## The density of crystals that contain copper and the search for a target value

We look among 14 crystals that contain copper for one with a density of 7.65 g/cm³, within 0.20 g/cm³. The density is calculated with PBE in SIESTA 5.4.2, one candidate after another. As a guide, the following table lists the known mean atomic mass of each candidate.

```
candidate    structure  mean atomic mass (u)
TiCuAgRu         I-4m2                 80.09
NiCu4Ag             Pm                 70.12
CuCl          wurtzite                 49.50
AlCuPt            P3m1                 95.20
Ti2NiCu         P4/mmm                 54.49
CuAuSi4Sn4          C2                 84.77
AlCu2Ag           R-3m                 65.49
Al4Ni3Cu2Pt       P3m1                 60.62
Cu2PtRh           P4mm                106.27
CuAgSnBi          Pmm2                124.78
ScCu2           I4/mmm                 57.35
Cu2Te            F-43m                 84.90
Cu3Sn             Pmmn                 77.34
Cu2Sb           P4/nmm                 82.95
```

Earlier results for crystals that contain copper show that those with a higher mean atomic mass mostly have a higher density. We use this to guide the choice among the candidates. Our first calculation is for NiCu4Ag, and the result is 9.14 g/cm³. To bring the value down, the next candidate is ScCu2, with a lower mean atomic mass, namely 57.35 u. Its result is 6.37 g/cm³. If the value changed linearly with the mean atomic mass, the target would lie at about 63.25 u. Of the candidates still open, AlCu2Ag (65.49 u) is the closest, and it gives 7.76 g/cm³. Since the result falls within the tolerance, the search ends with this crystal.